Calculations with PBEsol in Quantum ESPRESSO are used to find the thickness of a hydrogen-capped film with (110) faces that brings the minimum direct gap of SiC (zinc blende) to 2.3 eV, within 0.1 eV. Calculations are available only at the following settings: 6.2, 9.2, 12.3 and 15.4 Å.

Starting at 9.2 Å, the value comes out as 1.9 eV. The value is too low. With only one run the direction is unknown, so a second run follows at 15.4 Å, giving 1.6 eV. Going the other way, the run at 6.2 Å gives 2.3 eV. With this value inside the tolerance, the search is complete after three runs.

The runs appear in the table below in the order in which they were carried out.

```
thickness (Å)  minimum direct gap (eV)
9.2                                1.9
15.4                               1.6
6.2                                2.3
```